Question: at which biaxial strain in the (001) plane does the density of YSe (rock salt) reach 6.08 g/cm³, within 0.02 g/cm³? Answered with r2SCAN+SOC calculations in VASP. Calculations can be done at -2.4, -1.2, 0, +1.2 and +2.4 % only.

The first run, at 0 %, gives 5.84 g/cm³. Current value: too low. It is known that stretching a crystal usually lowers its density. This points to -2.4 % as the next setting, and it gives 6.09 g/cm³. This is within the tolerance, so the search ends. Interpolated, the setting for exactly 6.08 g/cm³ is about -2.30 %.